At which pressure does the mean nearest-neighbour distance of Au2Bi (P6_3/mmc) come to 2.875 Å, within 0.001 Å? We settle this by calculations with r2SCAN in VASP. Calculations are available only at the following settings: 0, 0.5, 1 and 1.5 GPa.

A first calculation at 0 GPa yields 2.878 Å. With the result too high, we can rely on a simple physical fact: pressure usually brings the atoms closer together. The setting that this suggests next is 1 GPa, and it gives 2.872 Å. Drawing a straight line through the two most recent results, the target lies at roughly 0.50 GPa. At the nearest setting, 0.5 GPa, the result is 2.875 Å. This is close enough to 2.875 Å to end the search, which took three runs in total.